Finding the biaxial strain in the (001) plane that gives Y2Re4SiGeC2 (Amm2) a chosen strain normal to the plane

The aim is to find the biaxial strain in the (001) plane giving Y2Re4SiGeC2 (Amm2) a strain normal to the plane of 0.7 %, accurate to 0.1 %. Each run is a PBEsol calculation in VASP 6.6.1. We can run calculations at -1.6, -0.8, +0.8 and +1.6 % and at no other settings.

A first calculation at +1.6 % yields -1.3 %. The current value is too low. It is known that a crystal that is stretched in a plane usually gets thinner across it, so -0.8 % is the sensible next step. The run at -0.8 % gives 0.7 %. That is close enough to the target of 0.7 %, and the search stops after two runs.